We determine the biaxial strain in the (001) plane at which the density of Ba2SrHfTi2O9 (Cmmm) reaches 6.28 g/cm³ within 0.02 g/cm³, using PBE calculations in VASP 6.6.1. We considered exclusively the values -2, -1, 0, +1 and +2 %.

The first run, at 0 %, gives 6.46 g/cm³. Because stretching a crystal usually lowers its density, a result that is too high points to +1 % as the next setting. This run gives 6.37 g/cm³.

From a straight line through the two latest results, the target lies near +2.0 %. We use +2 %, the closest setting, and obtain 6.28 g/cm³. This value is within the tolerance, and the search stops here after three runs.

All runs described above are listed below in the order in which they were performed.

```
strain (%)  density (g/cm³)
0                      6.46
1                      6.37
2                      6.28
```